## Which pressure gives SiO2 (P6_3/mmc) the minimum direct gap we want

The task is to find the pressure at which SiO2 (P6_3/mmc) has a minimum direct gap of 5.412 eV, within 0.004 eV. I use LDA calculations in ABINIT 10.8.3 for it. Before these calculations, r2SCAN serves to relax the crystal structures. The available runs cover 0, 2, 4 and 6 GPa, with nothing in between.

The first result, at 0 GPa, is 5.353 eV. A value below the target came from the very first run, which used an extreme setting. Only the settings on the opposite side are left, and 4 GPa is tried next, giving 5.411 eV. This meets the target 5.412 eV within the tolerance, so no further runs are needed.